# Search over the shear strain between [010] and [001] for a target band gap of ZrHfSe4 (C2/m)

Calculations with r2SCAN in VASP were used to establish the shear strain between [010] and [001] at which ZrHfSe4 (C2/m) attained a band gap of 0.28 eV, with a tolerance of 0.01 eV. Structural relaxation had been carried out beforehand with PBE+D3(BJ), and those structures were used without change. The grid of settings comprised 0, +2.25, +4.5 and +6.75 % only.

The initial setting was 0 %, giving 0.43 eV.
The starting run was made at the end of the available range, and its value was too high. Only settings on one side were left, and +4.5 % was tried next. It gave 0.28 eV.
This agreed with the target of 0.28 eV within the tolerance, and no more runs were needed after two runs.